## A crystal with the wanted minimum direct gap among crystals that contain boron

Using GPAW with GLLB-SC, candidates among 12 crystals that contain boron are calculated one by one until one has a minimum direct gap of 3.001 eV, within 0.300 eV. All calculations start from structures relaxed with PBE. Already available for all candidates is the mean atomic mass:

<table>
<tr><th>candidate</th><th>structure</th><th>mean atomic mass (u)</th></tr>
<tr><td>BP</td><td>zinc blende</td><td>20.9</td></tr>
<tr><td>BN</td><td>wurtzite</td><td>12.4</td></tr>
<tr><td>AlBAs2</td><td>P-4m2</td><td>46.9</td></tr>
<tr><td>Sc2Al3BN6</td><td>P3m1</td><td>22.1</td></tr>
<tr><td>AlBP2</td><td>R3m</td><td>24.9</td></tr>
<tr><td>BP</td><td>wurtzite</td><td>20.9</td></tr>
<tr><td>Be2TlBO3F2</td><td>R32</td><td>35.5</td></tr>
<tr><td>CsBSe3</td><td>P2_1/c</td><td>76.1</td></tr>
<tr><td>ScBN2</td><td>Pna2_1</td><td>20.9</td></tr>
<tr><td>AlBN2</td><td>P-4m2</td><td>16.5</td></tr>
<tr><td>GaBAs2</td><td>R3m</td><td>57.6</td></tr>
<tr><td>B6As</td><td>R-3m</td><td>20.0</td></tr>
</table>

Among crystals that contain boron, a higher mean atomic mass mostly goes with a smaller minimum direct gap, according to earlier results. The choice follows this. For BP (wurtzite), taken first, the minimum direct gap is 3.352 eV. The result is above target. Next comes Sc2Al3BN6, whose mean atomic mass is higher at 22.1 u, and it gives 4.392 eV. The result for Sc2Al3BN6 moved away from the target, against the rule of thumb. So the mean atomic mass is not all that counts. Since the value is too high, a crystal with a higher mean atomic mass is chosen next. This is Be2TlBO3F2, with 35.5 u, and it gives 8.358 eV. Be2TlBO3F2 does not fit the trend and moves the value away from the target. The mean atomic mass cannot be the whole story. To bring the value down, CsBSe3 is chosen (mean atomic mass 76.1 u, higher). Result: 3.132 eV. The value for CsBSe3, 3.132 eV, meets the target.